## Setting the pressure to obtain a given minimum direct gap for AlP (wurtzite)

We ask at which pressure the minimum direct gap of AlP (wurtzite) reaches 2.518 eV within 0.007 eV, and answer this with PBE calculations in FLEUR. We use crystal structures that were previously relaxed with PBEsol. We compute this quantity only at 0, 1, 2, 3 and 4 GPa.

At 0 GPa, the calculation yields 2.415 eV. The search starts at one end of the range, where the value turns out too low. The remaining settings all lie on one side, and the run with 1 GPa returns 2.451 eV. A straight line through the last two runs reaches the target at about 2.9 GPa. The nearest available setting, 3 GPa, gives 2.521 eV. This result lies within the tolerance, and the search ends.